This search looks among 11 crystals of four elements for a volume per atom of 15.9 Å³ within 0.7 Å³. Candidates are taken one by one, and each is calculated with r2SCAN+D3(BJ) in VASP. For all candidates, the mean atomic mass is known in advance:

```
candidate    structure  mean atomic mass (u)
GaAgSeS          P-6m2                  72.2
NaSbP2Se6           C2                  68.1
In4Te2SeS         P3m1                 103.2
Ba4SnPbO8         Cmmm                  71.7
MgCdSnO3          P4mm                  50.6
BaCaSn2O6        Fm-3m                  51.1
Hf3Te2Se3S          Cm                 117.7
PtSn3Se2S6          Cm                  75.1
ZnCdSn2O4         P4mm                  59.9
Bi5SbTe5Se4       P3m1                 141.4
BeCd5Se3S3        P3m1                  75.3
```

We can use a trend from earlier results for crystals of four elements: those with a higher mean atomic mass mostly show a larger volume per atom.

First, NaSbP2Se6 is calculated, with a result of 26.5 Å³. The value is too high. MgCdSnO3, whose mean atomic mass is lower at 50.6 u, comes next and gives 15.7 Å³. This crystal meets the target within the tolerance, and no further candidates need to be checked.